## Screening films with (110) faces for a wanted ionisation energy

Which of 10 films with (110) faces has an ionisation energy of 8.4 eV, within 0.1 eV? To answer this, candidates are calculated one after another with PBEsol in Quantum ESPRESSO. The mean nearest-neighbour distance of each candidate is known from earlier calculations and is listed in the table below.

| candidate | crystal structure | film | mean nearest-neighbour distance (Å) |
|---|---|---|---|
| GaN(110) | zinc blende | 9.5 Å | 1.904 |
| PbO2(110) | rutile | 10.6 Å | 2.135 |
| SiO2(110) | C222_1 | 4.3 Å | 1.632 |
| SnPbTe2(110) | P4/mmm | 6.4 Å | 2.944 |
| CdO(110) | zinc blende | 7.2 Å | 2.127 |
| Zn2GeO4(110) | I-42d | 12.6 Å | 1.813 |
| BaTe(110) | rock salt | 19.7 Å | 3.411 |
| TaNO(110) | P2_1/c | 3.5 Å | 1.920 |
| VCrO4(110) | Cmcm | 9.2 Å | 1.728 |
| SrCaPBr(110) | P4/mmm | 6.1 Å | 2.924 |

Earlier results for films with (110) faces show that those with a larger mean nearest-neighbour distance mostly have a lower ionisation energy. This was used to guide the choice of the next candidate.

The first candidate is TaNO(110), and its ionisation energy comes out as 5.7 eV.

Too low, so a crystal with a smaller mean nearest-neighbour distance is tried: VCrO4(110), at 1.728 Å, which gives 4.9 eV.

VCrO4(110) moves the result away from the target instead of closer, so other factors besides the mean nearest-neighbour distance matter. The search goes on. Since the value is too low, the next candidate is SiO2(110), with a smaller mean nearest-neighbour distance of 1.632 Å. Its result is 8.4 eV.

The result matches the target of 8.4 eV within the tolerance, so this crystal is the one sought.